Target density among crystals of space group F222

Target: a density of 7.721 g/cm³, within 0.200 g/cm³, among 13 crystals of space group F222. Each candidate is calculated in turn with MACE-MPA-0 in MACE. For all candidates, the mean atomic mass is known beforehand:

```
candidate   mean atomic mass (u)
VWGe4                       87.6
ZrTiSi2Ge2                  56.8
TiTaSi2Ge2                  71.7
TiVSi2Ge2                   50.0
ZrTiSi4                     41.9
HfTiSi4                     56.4
AlIn2Sb2As                  95.8
ScTaGe4                     86.1
TiWSi4                      57.3
TiNbSi2Ge2                  57.0
SrYIr4C4                    99.3
HfNiSi2Ge2                  73.1
TiNbAl4                     41.5
```

Earlier results for crystals of space group F222 show that those with a higher mean atomic mass mostly have a higher density, which guides the choice. The search begins with TiWSi4, at 6.963 g/cm³. The result is too low. Next is TiTaSi2Ge2, whose mean atomic mass is higher (71.7 u), giving 7.821 g/cm³. This crystal satisfies the target within tolerance and is the one sought.